Which strain along [11-20] under uniaxial stress gives GeSn (wurtzite) a uniaxial stress of 0.578 GPa within 0.100 GPa? Runs with PBE in the unnamed code answer this. The available settings are limited to -1.6, -0.8, +0.8 and +1.6 %.

Starting at −1.6 %, the result is −1.208 GPa. It is known that more stretching needs more tensile stress. With the value too low, this favours −0.8 %, which gives −0.608 GPa.

By a straight line through the last two runs, the target lies at about +0.78 %. Run at +0.8 %, the nearest available: 0.610 GPa. That matches 0.578 GPa within tolerance, and the search stops here, after three runs.